### On the pressure at which Ba2CuSe3 (P-6) attains a set density

At which pressure does the density of Ba2CuSe3 (P-6) come to 4.453 g/cm³, within 0.030 g/cm³? Calculations with r2SCAN, run in the unnamed code, are used to answer this. Calculations are possible at 0, 1.5, 3 and 4.5 GPa and at no other setting.

A first run at 0 GPa gives 4.036 g/cm³. So far the result is too low. It is known that pressure raises the density. The next setting was therefore 3 GPa, which gave 4.445 g/cm³. The target is reached within the tolerance, and the search is stopped.